### Search over strain along [010] under uniaxial stress for a target minimum direct gap in MgZnF4 (Cmmm)

Calculations with HSE06@PBE in GPAW were used to determine at which strain along [010] under uniaxial stress the minimum direct gap of MgZnF4 (Cmmm) comes to 7.764 eV, within 0.004 eV. Before these calculations, all structures were relaxed with LDA. Runs are available at -1.6, -0.8, 0, +0.8 and +1.6 % and at no other settings, which means the setting in question can only be one of these.

The search begins at 0 %, where the result is 7.787 eV.

As the result is too high and the direction of change is not yet known, the next run is placed at -0.8 %, which yields 7.809 eV.

A linear estimate from the last two results places the target near +0.84 %. The closest setting available is +0.8 %, where the value is 7.763 eV.

This lies within the tolerance, so the search ends here after three runs.

The table below lists every run described above, in the order in which it was carried out.

| strain (%) | minimum direct gap (eV) |
|---|---|
| 0 | 7.787 |
| -0.8 | 7.809 |
| 0.8 | 7.763 |